The search covers 11 crystals of space group R3m. The goal is a longitudinal speed of sound of 5.59 km/s within 0.10 km/s, calculated for each candidate in turn with PET-OMat-S in UPET 0.3.1. Previous calculations supply the volume per atom of all candidates, listed below.

```
candidate,volume per atom (Å³)
SrZrPI,27.5
Co7W3Mo3,12.7
Cs2MoBr3Cl3,35.7
HfTiNb2C4,11.4
Y2MgP2Br2,29.1
AlGaSbAs,26.7
GaMo2C,13.4
NiAgAsCl,18.5
CdNiSe2,23.8
In4CdP4S,26.4
HfTa4W2C7,11.2
```

For crystals of space group R3m, previous calculations show that volume per atom and longitudinal speed of sound mostly move in opposite directions. A larger volume per atom thus points to a lower longitudinal speed of sound, and we choose accordingly.

The first candidate is SrZrPI, and its longitudinal speed of sound comes out as 3.80 km/s.

Since the value falls short of the target, NiAgAsCl comes next, with a smaller volume per atom of 18.5 Å³. It gives 3.55 km/s.

Contrary to the rule, NiAgAsCl moves away from the target. So the volume per atom is only part of the picture, and the search goes on. To raise the value, you take HfTa4W2C7, with a smaller volume per atom (11.2 Å³), and obtain 6.22 km/s.

Joining the last two results by a straight line, you expect the target at a volume per atom of about 12.9 Å³. You pick Co7W3Mo3, at 12.7 Å³, and get 5.60 km/s.

That matches the target of 5.59 km/s, and the search ends after four runs.